One at a time, 12 crystals that contain chlorine are calculated with G0W0@PBE in VASP until one shows a band gap of 5.114 eV, within 0.200 eV. The crystal structures had been relaxed with r2SCAN+D3(BJ) before these calculations.

For every candidate the mean atomic mass is already known, as listed below.

| candidate | mean atomic mass (u) |
|---|---|
| Hg2ICl (I4mm) | 141 |
| LiCl (CsCl type) | 21 |
| HfCl4 (P2/c) | 64 |
| BeCl2 (Ibam) | 27 |
| CdCl2 (R-3m) | 61 |
| Bi2SeSCl2 (Pmc2_1) | 100 |
| SnCl4 (P2/c) | 52 |
| MgCl2 (CdI2 type) | 32 |
| BiSeCl (Pnma) | 108 |
| BiTeCl (P6_3mc) | 124 |
| ScCl3 (R-3) | 38 |
| LiCl (I4/mmm) | 21 |

Earlier results for crystals that contain chlorine show that those with a higher mean atomic mass mostly have a smaller band gap, which guides the choice among these candidates.

To begin with, LiCl (CsCl type) is calculated and yields 6.727 eV. With the result above the target, SnCl4 is chosen for its higher mean atomic mass of 52 u. It gives 4.602 eV. Linear estimation from the last two results suggests a mean atomic mass of about 45 u. Nearest among those left is ScCl3, with 38 u, which gives 6.421 eV. No crystal was found. According to the guiding rule and the values computed so far, the wanted structure should have a mean atomic mass between 38 u and 52 u, but no untried candidate has a value in that range. The closest result was the 4.602 eV obtained for SnCl4.